A minimum direct gap of 1.012 eV, to within 0.100 eV, is the aim of a search among 11 crystals that contain boron. Candidates are calculated one at a time with PBEsol in the unnamed code.

The candidates are listed below together with their volume per atom, taken from earlier calculations.

| candidate | structure | volume per atom (Å³) |
|---|---|---|
| AlGaBP3 | P3m1 | 17.3 |
| B3SbAsP | Cm | 14.1 |
| AlInB2P4 | Amm2 | 16.6 |
| AlInBAs3 | Cm | 20.8 |
| Al2B4Sb2As3P | Cm | 17.7 |
| Al2GaB3N6 | P3m1 | 8.3 |
| RbBe2BO3F2 | R32 | 12.6 |
| YAlBN3 | P3m1 | 11.1 |
| BP | zinc blende | 11.5 |
| GaBP2 | R3m | 15.6 |
| AlIn2BN4 | Cm | 11.4 |

It is known from earlier results for crystals that contain boron that the minimum direct gap is mostly smaller when the volume per atom is larger. The search is directed accordingly.

For Al2GaB3N6, taken first, the minimum direct gap is found to be 3.580 eV.

Since the target has been exceeded, B3SbAsP is chosen for its larger volume per atom of 14.1 Å³, and it gives 0.977 eV.

This crystal is therefore the one sought, and the search is ended.